Pressure needed for the target mean nearest-neighbour distance of Cd3Br4F2 (I4/mmm)

The task is to find the pressure giving Cd3Br4F2 (I4/mmm) a mean nearest-neighbour distance of 2.407 Å, to within 0.002 Å. Runs are done with PBE in GPAW 26.7.0. Only the settings 0, 1.5, 3 and 4.5 GPa are available for runs.

The first run, at 1.5 GPa, gives 2.430 Å.

The value so far is too high. Since pressure usually brings the atoms closer together, the next run used 4.5 GPa, which gave 2.408 Å. The run at 4.5 GPa gives 2.408 Å, which meets the target. The search ends after two runs.